Picking from films with (11-20) faces a crystal with the right electron affinity

To find a crystal with an electron affinity of 2.98 eV (within 0.07 eV) among 12 films with (11-20) faces, I ran HSE06 calculations in VASP, one candidate after another. The crystal structures themselves come from an earlier relaxation with PBE.

Here are the band gaps of the candidates, as known from previous calculations:

```
candidate          crystal structure                    film  band gap (eV)
Cd2SeS(11-20)                    R3m                   8.6 Å           2.42
ZnBe3Te2S2(11-20)                R3m                   7.7 Å           3.01
BeTe(11-20)                 wurtzite                  12.0 Å           3.03
AlGa2N3(11-20)                  P3m1                   9.5 Å           2.96
ScAlN2(11-20)                   P3m1                   5.0 Å           2.69
Li2ICl(11-20)                   R-3m                  10.0 Å           4.55
SiGe(11-20)                    P-3m1         7.9 Å, H-capped           2.10
Ge2SnTe2Se(11-20)               P3m1                   4.2 Å           1.29
MgSiO3(11-20)                    R3c                   9.8 Å           5.05
Al5As4P(11-20)                   R3m                   4.0 Å           2.71
In4SbAsP2(11-20)                   –  9 Å, As at the surface           1.40
Al2InSb2As(11-20)               P3m1                   6.6 Å           0.77
```

Among films with (11-20) faces, a larger band gap usually goes with a smaller electron affinity, at least in earlier results. That steered which candidates I picked.

1. For Cd2SeS(11-20), the first candidate, the electron affinity came out as 4.04 eV.
2. Since the result is above the target, I picked Li2ICl(11-20), whose band gap is larger, at 4.55 eV. It came out at 1.90 eV.
3. Drawing a straight line through the two latest results gives about 3.48 eV for the band gap. BeTe(11-20), at 3.03 eV, is the nearest of the remaining crystals, and its result was 2.80 eV.
4. Fitting a straight line to the last two results gives a band gap of 2.73 eV or so for the target. Among the rest, Al5As4P(11-20) is closest at 2.71 eV, and its value came to 3.48 eV.
5. A linear estimate from the last two points suggests a band gap of roughly 2.95 eV. The closest remaining candidate is AlGa2N3(11-20) at 2.96 eV, which gave 3.52 eV.
6. With AlGa2N3(11-20) the search went backwards, despite the rule of thumb, so the band gap evidently isn't everything. With the result too high, I turned to ZnBe3Te2S2(11-20), which has a larger band gap (3.01 eV), and obtained 3.01 eV.

So this is the crystal in question, and the search ended after six runs.